Looking for the biaxial strain in the (10-10) plane that gives TaVN2 (P-6m2) a density of 10.70 g/cm³ (within 0.04 g/cm³). Using PBE in SIESTA. Settings are limited to -2.4, -1.2, 0, +1.2 and +2.4 %. Other values cannot be run.

Run 1, at 0 %, gives 10.91 g/cm³. So far the value is too high. We know that stretching a crystal usually lowers its density. That points to +2.4 %, which gives 10.52 g/cm³.

A line through the last two points hits the target near +1.3 %. Closest option is +1.2 %. Got 10.71 g/cm³. Close enough to 10.70 g/cm³. Search done after three runs.